A search over crystals that contain zirconium for a target maximum zone-centre phonon frequency without LO shift

The goal is a maximum zone-centre phonon frequency without LO shift of 211.5 cm⁻¹, within 20.0 cm⁻¹. The candidates are 9 crystals that contain zirconium. We compute them one by one using PBE in VASP. We start from what earlier calculations give us. That is the volume per atom of every candidate, listed below.

| candidate | structure | volume per atom (Å³) |
|---|---|---|
| Zr2Si3C5 | R3m | 12.8 |
| ZrGeO4 | I-4m2 | 12.8 |
| ZrTiO4 | P-4m2 | 10.9 |
| ZrNiF6 | Fm-3m | 16.4 |
| ZrWTe8 | P422 | 30.7 |
| ZrHfN2 | P4/nmm | 11.9 |
| BaZrAg2Te4 | Cmm2 | 35.8 |
| Ca2ZrSnO6 | P4/mmm | 13.8 |
| ZrCoSi2 | P4/mmm | 14.4 |

Among crystals that contain zirconium, earlier results link the two properties. A larger volume per atom mostly comes with a lower maximum zone-centre phonon frequency without LO shift. That guides the next choice.

We start with ZrNiF6. The result is 640.6 cm⁻¹.

Above target. We go to ZrWTe8, with its larger volume per atom of 30.7 Å³, and get 198.4 cm⁻¹.

That result falls inside the tolerance. The search ends here with this crystal, after two runs.